## The pressure at which NiAsSe (P2_13) reaches a chosen lattice parameter a

The task is to find the pressure at which the lattice parameter a of NiAsSe (P2_13) reaches 5.7932 Å, within 0.0100 Å. We answer it with SevenNet-l3i5 calculations in SevenNet. Calculations are available only at 0, 4, 8 and 16 GPa, so the answer has to be chosen from among these settings.

At 0 GPa, the first run gives a value of 5.8686 Å. As the value we have is too high, we use the fact that pressure usually shortens the lattice parameters to decide where to go next. This points to 8 GPa, for which the calculation gives 5.7359 Å.

Taking the last two runs as points on a straight line puts the target at roughly 4.5 GPa. Running at 4 GPa, as near to that as the settings allow, gives 5.7960 Å. The result agrees with 5.7932 Å to within the tolerance, and no further runs are needed.